**Selecting crystals of space group P-6m2 that contain iodine by their density of states near the Fermi level**

We sought the crystal among 12 crystals of space group P-6m2 that contain iodine whose density of states near the Fermi level is 0.783 states/eV per atom, within 0.030 states/eV per atom. The density of states near the Fermi level was calculated for one candidate at a time with LDA in GPAW 26.7.0. Structural relaxation was carried out earlier with a separate method, rev-vdW-DF2.

Each candidate is listed below with its known mean atomic mass.

| candidate | mean atomic mass (u) |
|---|---|
| Al2SbI | 75.66 |
| MoPI | 84.61 |
| CrWP2I2 | 91.93 |
| ZnPbBiI | 152.12 |
| MoSbI | 114.87 |
| WAsI | 128.55 |
| TaWP2I2 | 113.42 |
| WMoSb2I2 | 129.52 |
| Al2PI | 52.96 |
| WMoBi2I2 | 158.59 |
| WBiI | 173.24 |
| WSbI | 144.17 |

For crystals of space group P-6m2 that contain iodine, earlier results indicate that the density of states near the Fermi level is mostly higher where the mean atomic mass is higher. The choice of candidates follows this trend.

1. The first candidate was WMoBi2I2, with a density of states near the Fermi level of 1.146 states/eV per atom.
2. The value was too high. The next candidate, MoSbI, has a lower mean atomic mass of 114.87 u, and it gave 1.078 states/eV per atom.
3. Since the value was above the target, we chose a crystal with a lower mean atomic mass. The choice was Al2SbI, at 75.66 u, which gave 0.397 states/eV per atom.
4. The last two results define a straight line that reaches the target at a mean atomic mass of about 97.88 u. The nearest remaining candidate, CrWP2I2 with 91.93 u, gave 0.637 states/eV per atom.
5. A linear estimate based on the last two results points to a mean atomic mass of about 101.83 u. The next candidate was therefore TaWP2I2, at 113.42 u, which gave 0.832 states/eV per atom.

After five runs, no candidate met the search criterion. The values obtained, together with the selection rule, place the mean atomic mass of the sought crystal between 91.93 u and 113.42 u. No remaining untested crystal has a mean atomic mass in that range. The nearest value, 0.832 states/eV per atom, was obtained for TaWP2I2.